Finding the pressure that gives CoCuAg (Imm2) a chosen density

Which pressure gives CoCuAg (Imm2) a density of 10.24 g/cm³, within 0.03 g/cm³? Calculations with PBEsol, carried out in VASP 6.6.1, settle this. The accessible settings are limited to 0, 3, 6 and 9 GPa.

Starting at 0 GPa, the calculation returns 9.87 g/cm³.

So far the value is too low. The relevant fact is that pressure raises the density. Accordingly, 6 GPa is tried next. Its result is 10.23 g/cm³. This lies within the tolerance of the target, and the search ends.